Using SevenNet-l3i5 in SevenNet 0.13.0, the elastic constant C12 is calculated for candidates from 11 crystals of four elements in turn until one lies within 6.00 GPa of 183.53 GPa. The mean nearest-neighbour distance of each candidate is known from earlier calculations and is listed below.

```json
[
  {"candidate": "Li3VTe3S", "structure": "R3m", "mean nearest-neighbour distance (Å)": 2.378},
  {"candidate": "Co3IrSi3Ge", "structure": "R3", "mean nearest-neighbour distance (Å)": 2.339},
  {"candidate": "HfZnIn2O6", "structure": "P-6m2", "mean nearest-neighbour distance (Å)": 2.064},
  {"candidate": "Sc2AlBiO6", "structure": "P-6m2", "mean nearest-neighbour distance (Å)": 2.053},
  {"candidate": "HfTi4CrN6", "structure": "P3m1", "mean nearest-neighbour distance (Å)": 2.119},
  {"candidate": "ZrHfVN3", "structure": "P3m1", "mean nearest-neighbour distance (Å)": 2.171},
  {"candidate": "Mn2CdNi4Si", "structure": "R-3m", "mean nearest-neighbour distance (Å)": 2.419},
  {"candidate": "Al4Co2RhRu", "structure": "I4/mmm", "mean nearest-neighbour distance (Å)": 2.524},
  {"candidate": "K2Ge2CS", "structure": "P3m1", "mean nearest-neighbour distance (Å)": 2.536},
  {"candidate": "ZrHf2TiN4", "structure": "I-4m2", "mean nearest-neighbour distance (Å)": 2.230},
  {"candidate": "MgTiInC", "structure": "P-6m2", "mean nearest-neighbour distance (Å)": 2.408}
]
```

The candidates are crystals of four elements. For such crystals of four elements, earlier results link a larger mean nearest-neighbour distance with a lower elastic constant C12 in most cases. The choice relies on this link.

The search starts with Co3IrSi3Ge, which gives 105.88 GPa. Since the value is below the target, a crystal with a smaller mean nearest-neighbour distance is chosen next. This is ZrHfVN3 (2.171 Å), which gives 177.83 GPa. The value falls inside the tolerance. This is the crystal the search was for.